A search over the share of Ga replaced by B for a given lattice parameter c of AlGa2In2Sb5 (C222_1)

Using PET-OMat-S in UPET, we searched for the share of Ga replaced by B at which the lattice parameter c of AlGa2In2Sb5 (C222_1) equalled 6.131 Å within 0.020 Å. Calculations were limited to the settings 0, 25, 50, 75 and 100 %.

The first run, at 75 %, gave 6.059 Å.

As the first value was too low and its trend unknown, a second run was made at 25 %, which gave 6.270 Å.

A straight line through the last two runs reached the target at about 58 %. The nearest available setting was 50 %, which gave 6.171 Å.

Between 50 % and 75 % there were no further settings to try. The target, 6.131 Å, lay between their results, and both missed it by more than the tolerance. The closest result was 6.171 Å, from 50 %. A linear interpolation reached the target at about 59 %.